We looked for the number of layers that brings the electron affinity of MoS2 (P6_3/mmc) to 4.630 eV, with a tolerance of 0.010 eV, using LDA in Quantum ESPRESSO. For the crystal structures we relied on a previous relaxation done with PBE+D3(BJ). Our choice was restricted to the settings we could actually run, which were 1, 2, 3 and 4 layers.

The run at 2 layers comes out at 4.501 eV. That falls short of the target. To find out which direction helps, we made a second run at 1 layer and got 4.380 eV.

This moved away from the target, so the next run is on the other side, at 4 layers: 4.635 eV. We stopped here, since this result is within the tolerance. In total the search took three runs.